To find out at which pressure the density of Si3GeSn2C4 (R3m) equals 5.156 g/cm³ to within 0.020 g/cm³, a series of rev-vdW-DF2 calculations was run in VASP 6.6.1. Only the settings 0, 1.5, 3, 4.5 and 6 GPa were available for the runs.

The first run, at 0 GPa, gives 4.952 g/cm³. It is known that pressure raises the density. As the current value was too low, this pointed towards 3 GPa, and that run returned 5.112 g/cm³. A linear estimate from the last two runs puts the target near 3.8 GPa, so I chose the nearest available setting, 4.5 GPa, where the result is 5.188 g/cm³. Neither 3 GPa nor 4.5 GPa meets the tolerance, although the target of 5.156 g/cm³ lies between their results and the two settings are neighbours. The closest result is 5.188 g/cm³, from 4.5 GPa. Drawing a straight line between both results gives about 3.9 GPa for the target.